# Finding the pressure that gives MgZnO2 (R3m) a chosen lattice parameter c

For MgZnO2 (R3m), a lattice parameter c of 15.5523 Å is targeted, with a tolerance of 0.0100 Å. The pressure is varied, and each setting is calculated with PET-MAD-S 1.6 in UPET 0.3.1. Each calculation must use one of the settings 0, 2, 4 and 8 GPa. Settings outside this list are not available.

The search begins at 0 GPa, which gives 15.7026 Å. The value obtained so far was too high. It is known that pressure usually shortens the lattice parameters. The next run therefore used 4 GPa, on the side this points to. It gave 15.5490 Å. With this result, the target of 15.5523 Å is met within the tolerance. The search is complete.